Calculations with PBE in Quantum ESPRESSO determine the pressure at which ScInN2 (P4/mmm) has a volume per atom of 12.178 Å³, to within 0.010 Å³. The available settings are limited to 0, 1.5, 3 and 4.5 GPa.

Run 1 at 0 GPa yields 12.278 Å³. Pressure lowers the volume per atom. With the value too high, the next run uses 1.5 GPa and gives 12.177 Å³.

This is within tolerance. The search ends. Interpolating between the runs gives about 1.49 GPa for exactly 12.178 Å³.